Reaching a target in-plane stress in Hg2Pb3Te5 (C2/m) by adjusting the biaxial strain in the (100) plane

The question here is at which biaxial strain in the (100) plane the in-plane stress of Hg2Pb3Te5 (C2/m) reaches −1.4 GPa, within 0.1 GPa. We answer it with PBEsol calculations in Quantum ESPRESSO. The available settings are limited to -2.4, -1.2, +1.2 and +2.4 %.

We start at +2.4 % and get 1.2 GPa.

Our current value is too high, and more stretching needs more tensile stress. The search therefore moves to +1.2 %, which gives 0.6 GPa.

Drawing a straight line through the last two results, we expect the target near −2.8 %. We take the closest available setting, −2.4 %, and get −1.4 GPa.

That is within the tolerance, so the search ends here.